**Search over thickness of a film with (110) faces for a chosen ionisation energy of GaAlAs2 (I-42d)**

Goal: find the thickness of a film with (110) faces that brings the ionisation energy of GaAlAs2 (I-42d) to 5.243 eV, give or take 0.006 eV. Method: WC, code: GPAW. We did not relax the structures again here. They come from an earlier relaxation with HSE06. The setup allows runs at 6, 10, 14 and 18 Å and at nothing in between.

We start at 18 Å and get 5.118 eV.

Because the first run already used an extreme setting and its value was too low, the search can only move in one direction. We tried 14 Å next, which gives 5.126 eV.

Right direction, too small a step. So we continue to 10 Å and get 5.149 eV.

The value moved toward the target but did not reach it, so we push on to 6 Å. The result is 5.246 eV.

That is close enough to 5.243 eV to count, so the search ends after four runs.